Biaxial strain in the (010) plane and the strain normal to the plane of LaAgTeS (P2_1/c)

This search looked for the biaxial strain in the (010) plane that brought the strain normal to the plane of LaAgTeS (P2_1/c) to -1.3 %, within 0.1 %, using MACE-MPA-0 calculations in MACE 0.3.16. No runs were possible at settings other than -1.6, -0.8, +0.8 and +1.6 %.

The starting point was +0.8 %, where the value came out as -0.7 %. The last value was too high. The next setting, +1.6 %, was taken from the side indicated by the fact that a crystal that is stretched in a plane usually gets thinner across it, and the run gave -1.3 %. The result matched the target of -1.3 % within the tolerance, and no further runs were made.